The task is to find a crystal with a bulk modulus of 165 GPa, within 6 GPa, among 12 crystals of four elements. Calculations run one by one with MACE-MPA-0+D3(BJ) in MACE. Known mean nearest-neighbour distances from earlier calculations, listed by candidate:

\begin{tabular}{lr}
\hline
candidate & mean nearest-neighbour distance (Å) \\
\hline
Ba4Zr3HfO12 (Im-3m) & 2.279 \\
HfSi2GeO8 (P-1) & 1.813 \\
Y6TaNbO14 (C2/m) & 2.104 \\
Cs3RbAs4O8 (Pm) & 2.074 \\
NbSeSBr2 (C2/m) & 2.458 \\
ScAl2InN4 (Pm) & 1.944 \\
Na2CaZrO4 (P1) & 2.200 \\
Sr2ZrTiO6 (P4/m) & 2.121 \\
Al2GaInN4 (P-4m2) & 1.937 \\
SrCaZr2O6 (Cmmm) & 2.191 \\
Ba2GdSbO6 (Fm-3m) & 2.232 \\
Ce2AlGaO6 (R-3) & 2.008 \\
\hline
\end{tabular}

Guide for this search: among crystals of four elements, those with a larger mean nearest-neighbour distance mostly have a lower bulk modulus. This comes from earlier results.

1. The search starts with SrCaZr2O6, which gives 154 GPa.
2. The result is below the target. Sr2ZrTiO6 has a smaller mean nearest-neighbour distance (2.121 Å) and is tried next. It gives 164 GPa.

This is the crystal the search was for. The search ends.